Among 13 films that contain selenium, one with an electron affinity of 2.72 eV is sought. The tolerance is 0.08 eV. Calculations run one by one with GPAW and r2SCAN. The following table shows the band gap for each candidate. The values come from earlier calculations.

| candidate | crystal structure | film | band gap (eV) |
|---|---|---|---|
| Ca3SeS2(11-20) | P-6m2 | 10.0 Å | 2.46 |
| ZnSe(10-10) | P6_3mc | 10.3 Å | 1.92 |
| Pb4TeSe2S(001) | C2/m | 14.2 Å | 1.37 |
| MgSe(110) | zinc blende | 6.3 Å | 3.19 |
| ZnHgSe2(11-20) | R3m | 6.2 Å | 1.54 |
| Tl3AsSe2S(010) | Cm | 9.6 Å | 1.60 |
| TlCuSe2(110) | I-42d | 6.2 Å | 0.34 |
| Ge2TeSe(010) | Cm | 8.1 Å | 0.97 |
| Pb5Se2S3(010) | Immm | 6.1 Å | 1.83 |
| CdCu2GeSe4(100) | I-42m | 14.3 Å | 0.78 |
| Zn3SeS2(010) | Imm2 | 5.8 Å | 2.50 |
| MgZn2Se3(010) | Imm2 | 6.1 Å | 2.70 |
| GaCuSe2(110) | I-42d | 7.9 Å | 1.43 |

This search draws on earlier results for films that contain selenium. In those, the electron affinity was mostly smaller when the band gap was larger. The next candidate is chosen accordingly.

Candidate one is Ca3SeS2(11-20). The calculated value is 2.14 eV.

The target is higher. Hence Pb5Se2S3(010) is tried, whose band gap is smaller at 1.83 eV. Its value is 2.75 eV.

This result meets the target of 2.72 eV. The search ends with this crystal.